The share of Al replaced by Ga at which Al4PN3 (Pm) reaches a given shear modulus

This part of the data set asks at which share of Al replaced by Ga the shear modulus of Al4PN3 (Pm) reaches 66.31 GPa, within 0.60 GPa. The answer comes from calculations with SevenNet-l3i5 in SevenNet 0.13.0. The data set contains runs for 0, 25, 50 and 75 %, and for no other settings.

The first run, at 0 %, gives 68.03 GPa.
The search started at one end of the available settings. That first value is too high, so the remaining candidates all lie on one side, and 50 % comes next. Its result is 58.16 GPa.
The results at 0 % and 50 % enclose the target. The run at 25 %, between them, gives 64.85 GPa.
The results for 0 % and 25 % bracket the target of 66.31 GPa. These are neighbouring settings, and neither gives a result inside the tolerance. The best available is 25 %, which gives 64.85 GPa. Drawing a straight line between the two results, the target would be reached at about 14 %.

The runs described above are summarised in the table below, in the order in which they were performed.

```
share replaced (%)  shear modulus (GPa)
0                                 68.03
50                                58.16
25                                64.85
```